Using PBEsol in Quantum ESPRESSO 7.5, we looked for the biaxial strain in the (111) plane at which the minimum direct gap of LiF (rock salt) comes to 9.29 eV, allowing a deviation of 0.03 eV. The available runs are restricted to -2, -1, 0, +1 and +2 %, and intermediate settings were not computed.

We started at 0 %, which gives 9.04 eV. This is too low, and since one run does not show which way to go, we made a second run at +2 %, which gives 8.67 eV. The last two runs, joined by a straight line, suggest roughly −1.4 %, and the nearest setting we could use, −1 %, yields 9.16 eV. By a linear estimate from the last two results the target lies near −1.8 %, so the next run was at −2 %, the closest available, giving 9.28 eV. The target, 9.29 eV, is thus reached within the tolerance after four runs, and the search ends.

The table below lists all runs described above, in the order in which they were made.

| strain (%) | minimum direct gap (eV) |
|---|---|
| 0 | 9.04 |
| 2 | 8.67 |
| −1 | 9.16 |
| −2 | 9.28 |